Finding the biaxial strain in the (0001) plane that gives BaSi2 (CdI2 type) a chosen density

The target is a density of 4.453 g/cm³ for BaSi2 (CdI2 type), within 0.010 g/cm³, and the variable to adjust is the biaxial strain in the (0001) plane. Each run was a calculation with PET-MAD-S 1.6 in UPET. The calculations were limited to the settings -4.5, -3, -1.5 and 0 %. Any answer therefore refers to one of these values rather than to a point in between.

A first run was made at 0 %, and the result is 4.223 g/cm³. It is known that stretching a crystal usually lowers its density. As the result up to this point was too low, this pointed towards −3 %, which gave 4.368 g/cm³. A straight line through the last two runs reaches the target at about −4.8 %. The nearest available setting is −4.5 %, which gives 4.459 g/cm³. This is within the tolerance, so the search ended here.

The table below lists all of the runs described above, in the order in which they were carried out.

<table>
<tr><th>strain (%)</th><th>density (g/cm³)</th></tr>
<tr><td>0</td><td>4.223</td></tr>
<tr><td>−3</td><td>4.368</td></tr>
<tr><td>−4.5</td><td>4.459</td></tr>
</table>